### Tuning the maximum zone-centre phonon frequency without LO shift of Li2PbAsN (P4/mmm) by varying the biaxial strain in the (001) plane

The task is to find the biaxial strain in the (001) plane at which Li2PbAsN (P4/mmm) has a maximum zone-centre phonon frequency without LO shift of 521.3 cm⁻¹, within 3.0 cm⁻¹. The calculations are carried out with PBE in Quantum ESPRESSO 7.5. The runs are restricted to -1, -0.5, 0, +0.5 and +1 %, and no other settings can be used.

The first run, at 0 %, gives 493.9 cm⁻¹. The result is below the target. To find which way to go, we make a second run at +0.5 %, which gives 479.8 cm⁻¹. A linear estimate from the last two runs puts the target at about -0.97 %. The nearest setting we can use is -1 %, giving 522.3 cm⁻¹. That is within the tolerance, so -1 % is the answer, with a value of 522.3 cm⁻¹.